### Search among crystals of space group Fm-3m for a target maximum atomic spin moment

Calculations with PBE+U in VASP 6.6.1 are made for one candidate at a time, to find which of 11 crystals of space group Fm-3m has a maximum atomic spin moment of 2.36 μB within 0.20 μB.

Values of the volume per atom, obtained in earlier calculations, are given for each candidate in the following table.

| candidate | volume per atom (Å³) |
|---|---|
| Ba2VRhO6 | 12.78 |
| Rb2NaNiF6 | 15.50 |
| Sr2NiAsO6 | 12.03 |
| Gd6Mg7Cu16 | 18.07 |
| K2NiAgF6 | 15.15 |
| Rb2NaGdCl6 | 31.96 |
| Eu6Al22Sn | 21.86 |
| K2MnAgF6 | 16.18 |
| LiTl2FeF6 | 14.77 |
| Rb2CrAgF6 | 17.02 |
| La2AlFeO6 | 11.62 |

For crystals of space group Fm-3m, a larger volume per atom has mostly been found together with a larger maximum atomic spin moment. The next candidate is chosen on this basis.

K2NiAgF6 is calculated first and yields 1.74 μB.

The result falls short of the target, and a candidate with a larger volume per atom is therefore chosen, namely Rb2CrAgF6 (17.02 Å³). It yields 2.93 μB.

From a linear estimate through the last two results, the target corresponds to a volume per atom of about 16.12 Å³. The closest remaining candidate is K2MnAgF6, with 16.18 Å³, which yields 4.25 μB.

Contrary to the rule of thumb, K2MnAgF6 gives a value further from the target, which shows that the volume per atom is not the only factor. The search goes on. Since the target has been exceeded, Rb2NaNiF6 is chosen for its smaller volume per atom of 15.50 Å³, and it gives 2.33 μB.

The target is met by this crystal, so no further candidates are examined.